Choosing the thickness of a film with (100) faces to tune the ionisation energy of WO3 (P4/ncc)

At which thickness of a film with (100) faces does the ionisation energy of WO3 (P4/ncc) reach 8.466 eV, within 0.010 eV? Calculations with PBE in CP2K 2026.2 answer this. The geometries come from an earlier PBEsol relaxation. Runs are available only at 5.3, 7.9, 10.5 and 13.2 Å.

The run at 7.9 Å comes first and gives 8.615 eV. Since the value is too high and one run leaves the direction open, we test 13.2 Å and get 8.673 eV. Wrong direction, so we switch to 5.3 Å on the other side and obtain 8.473 eV. This lies close enough to the target of 8.466 eV, and the search is complete after three runs.